### Biaxial strain in the (0001) plane as a control on the density of Ga3InO6 (R3)

The target is a density of 6.770 g/cm³ for Ga3InO6 (R3), within 0.020 g/cm³. We calculate with LDA in VASP 6.6.1 to locate the biaxial strain in the (0001) plane that gives it. Runs are available at 0, +1, +2 and +3 % and at no other setting.

The first run, at 0 %, gives 6.877 g/cm³. The value so far is too high. Since stretching a crystal usually lowers its density, the search moves to +2 %, which gives 6.722 g/cm³. A straight line through the two latest points meets the target near +1.4 %. At +1 %, the closest available setting, we obtain 6.799 g/cm³. The search ends without a suitable setting. The target of 6.770 g/cm³ lies between the results for +1 % and +2 %, which are neighbours, but neither falls within the tolerance. The closest is +1 %, with 6.799 g/cm³, and a straight line between the two results reaches the target at about +1.4 %.

The table that follows summarizes the runs above, ordered as we make them.

| strain (%) | density (g/cm³) |
|---|---|
| 0 | 6.877 |
| 2 | 6.722 |
| 1 | 6.799 |